r2SCAN+rVV10 calculations in the unnamed code, one candidate at a time, seek a Young's modulus of 81.6 GPa (within 5.0 GPa) among 12 crystals that contain tin.

For each candidate, the mean nearest-neighbour distance from earlier calculations is as follows.

```
candidate            mean nearest-neighbour distance (Å)
Sn3TeSeS (P3m1)                                   2.9193
Mg3SnO (Pm-3m)                                    2.3463
Si3Ge2SnC6 (P-62m)                                1.8404
SnPb2I6 (P-3m1)                                   3.2189
SnSeS (P3m1)                                      2.6298
Zr2TiSnN4Cl4 (Fmm2)                               2.1996
Ca4SnPbO8 (P2/m)                                  2.1817
Ca2SnO4 (Pbam)                                    2.1491
NbSnS4 (P-3m1)                                    2.5214
GeSnTe (P2_1/m)                                   2.6612
SnTe (rock salt)                                  3.1650
SiSn (Imm2)                                       2.4764
```

In earlier results for crystals that contain tin, the Young's modulus is mostly lower where the mean nearest-neighbour distance is larger. Candidates are chosen accordingly. The search starts with Mg3SnO, whose Young's modulus comes out as 133.4 GPa. Too high, hence a larger mean nearest-neighbour distance. GeSnTe, at 2.6612 Å, gives 38.5 GPa. A straight line through the last two points calls for a mean nearest-neighbour distance of about 2.5182 Å. NbSnS4, whose mean nearest-neighbour distance is 2.5214 Å, comes nearest and gives 66.5 GPa. A linear estimate from the last two results places the target near a mean nearest-neighbour distance of 2.4460 Å. The closest remaining candidate is SiSn, at 2.4764 Å, giving 80.8 GPa. This crystal meets the target 81.6 GPa within the tolerance and ends the search after four runs.